BaNiS2 (P4/nmm): setting volume per atom by strain along [001] under uniaxial stress

At which strain along [001] under uniaxial stress does BaNiS2 (P4/nmm) reach a volume per atom of 22.127 Å³, within 0.020 Å³? Runs with PBE in GPAW 26.7.0 answer this. Runs are possible only at -1, 0, +1 and +2 %.

The starting run, at −1 %, yields 21.798 Å³. Current result: too low. Because stretching a crystal usually gives it more volume, 0 % is the setting to try next. The run gives 21.960 Å³. Drawing a line through the last two results gives about +1.0 %. At +1 % the result is 22.128 Å³. This result is close enough to 22.127 Å³, and the search ends.